**Searching crystals that contain arsenic for a wanted mean nearest-neighbour distance**

Question: which of 12 crystals that contain arsenic reaches a mean nearest-neighbour distance of 2.6360 Å, to within 0.0200 Å? Candidates are run one after another with PET-OMat-S in UPET. The mean atomic mass is already known for every candidate and is listed below.

| candidate | structure | mean atomic mass (u) |
|---|---|---|
| Al4CdAs4Te | R3m | 64.76 |
| Li5AsO | F-43m | 17.95 |
| CoNiAs2 | Pmma | 66.87 |
| Ga2SbAs | R3m | 84.03 |
| Cu3AsS4 | Pmn2_1 | 49.23 |
| CuAg2HgAs2S6 | P1 | 68.51 |
| CoAs2 | P2_1/c | 69.59 |
| Ga2InSbAs2 | Cm | 87.64 |
| AlIn4As2P3 | R3m | 72.90 |
| BAs | R-3m | 42.87 |
| SrPtAs | P6_3/mmc | 119.21 |
| InTlPt10AsP | Pmm2 | 169.71 |

For crystals that contain arsenic, earlier results point to a rule: a higher mean atomic mass usually means a larger mean nearest-neighbour distance. That guides the choice of candidates. The first candidate is Cu3AsS4, with a mean nearest-neighbour distance of 2.2831 Å. Too low. We move to a higher mean atomic mass and try SrPtAs (119.21 u), which gives 2.7791 Å. From the last two results, a straight line suggests a mean atomic mass of roughly 99.02 u. We try Ga2InSbAs2 (87.64 u), the nearest remaining, and get 2.5542 Å. No match this time. For the target (2.6360 Å), the results and the selection rule point to a mean atomic mass somewhere between 87.64 u and 119.21 u, and none of the candidates left to try lies there. Closest so far: Ga2InSbAs2, with 2.5542 Å.